# Finding a wanted band gap among crystals of three elements

I used PBE+D3(BJ) in Quantum ESPRESSO to find which of 17 crystals of three elements reaches a band gap of 1.641 eV. The tolerance was 0.200 eV, and each run covered one candidate. The structures were not relaxed with the method used here. That step was done with PBE.

The mean atomic mass is already known for each candidate. Here it is:

| candidate | structure | mean atomic mass (u) |
|---|---|---|
| Ag3I2Br | P-3m1 | 109.55 |
| GaAlP2 | R3m | 39.66 |
| NaHO | P2_1/m | 13.33 |
| Ba2I2O | Cmmm | 108.89 |
| GaIn3N4 | P-43m | 58.78 |
| K3BrCl2 | Immm | 44.68 |
| SiSn3C4 | P-43m | 54.03 |
| Mg5Zn3Se8 | R3m | 59.34 |
| Si2CO6 | C2 | 18.24 |
| GaAlSb2 | P-4m2 | 85.06 |
| CuSbTe2 | R3m | 110.13 |
| BaSrAl8 | Cmmm | 44.08 |
| La2CdSi | Amm2 | 104.58 |
| In5Sb4P | R3m | 109.21 |
| Be4Se3S | P-43m | 38.13 |
| Ga5Sb4P | R3m | 86.66 |
| GeSnO4 | Pmn2_1 | 42.56 |

The choice was guided by earlier results for crystals of three elements. In those, a higher mean atomic mass mostly came with a smaller band gap. The first candidate is Ga5Sb4P. Its band gap comes out as 0.000 eV. The value is too low. Next came SiSn3C4, with a lower mean atomic mass of 54.03 u. That gives 1.644 eV. This is the one. The search among the crystals stops here.